## Finding the biaxial strain in the (0001) plane that gives PtSe2 (CdI2 type) a set Fermi velocity

Task: find the biaxial strain in the (0001) plane at which the Fermi velocity of PtSe2 (CdI2 type) reaches 4.45 ×10⁵ m/s within 0.03 ×10⁵ m/s, using PBE+D3(BJ) calculations in VASP. The calculations can be run at -4.5, -3, -1.5 and 0 % and at no other setting.

First, at 0 %, the result is 4.60 ×10⁵ m/s. Since the first run, at an end setting, already gave a value that is too high, only one side is left. Next: -1.5 %, giving 4.47 ×10⁵ m/s. The target of 4.45 ×10⁵ m/s is met within the tolerance, and the search stops here.